The aim was to identify, among 12 crystals that contain selenium, a crystal whose density equals 8.0 g/cm³ to within 0.1 g/cm³. Calculations at the rev-vdW-DF2 level were run with Quantum ESPRESSO 7.5 for one candidate at a time.

Known values of the mean atomic mass for the candidates are listed as follows.

```
candidate     structure  mean atomic mass (u)
MoSnSe2S2         P-6m2                 72.79
Sn4Se3S            Pmm2                 92.98
Hf5Se7S3           P3m1                102.76
NbSn2Se3S3         P3m1                 73.71
PtSeS              C2/m                102.04
SnPb4Te4Se         P4mm                153.69
Pb4Bi4Te5Se5         Pm                149.87
PdWSeS3            P3m1                 77.57
GePb3Se4         I4/mmm                126.26
TaPtSe4            P2/m                115.32
Pt2SnSe6          P-3m1                109.19
W2SeS3               Pm                 90.47
```

Since, for crystals that contain selenium, a higher mean atomic mass has mostly been accompanied by a higher density in earlier results, candidates are chosen with this in view. The first candidate was MoSnSe2S2, for which a density of 5.6 g/cm³ was obtained. The value falls short of the target. Accordingly, TaPtSe4, whose mean atomic mass is higher at 115.32 u, was calculated next and yielded 8.4 g/cm³. A linear estimate from the last two results indicated a mean atomic mass of about 109.24 u. The nearest remaining candidate, Pt2SnSe6 (109.19 u), yielded 8.0 g/cm³. The target of 8.0 g/cm³ is thus met within the tolerance, and the search is concluded after three runs.